Which of 8 crystals of space group Cmm2 has a band gap of 3.00 eV, to within 0.10 eV? The band gap is obtained candidate by candidate from TPSS calculations in Quantum ESPRESSO 7.5. A relaxation with r2SCAN preceded these calculations and supplied the crystal structures. The mean atomic mass of each candidate is already known and is listed below.

| candidate | mean atomic mass (u) |
|---|---|
| TaNbW2O8 | 64.1 |
| Mg3Be3Cd2S8 | 36.3 |
| W3Mo5 | 128.9 |
| Mg3Zn3Cd2S8 | 46.9 |
| Mg3Zn2BeCd2S8 | 43.4 |
| WMo | 139.9 |
| TaW | 182.4 |
| Ba3ZrTi2O9 | 49.5 |

Among crystals of space group Cmm2, a higher mean atomic mass has in earlier results mostly gone together with a smaller band gap, and the selection follows this relation.

Calculated first, WMo has a band gap of 0.00 eV. The value lies below the target. The search therefore moves to Mg3Be3Cd2S8, with a lower mean atomic mass of 36.3 u, and obtains 3.05 eV. The result matches the target of 3.00 eV within the tolerance, so this is the crystal that was looked for.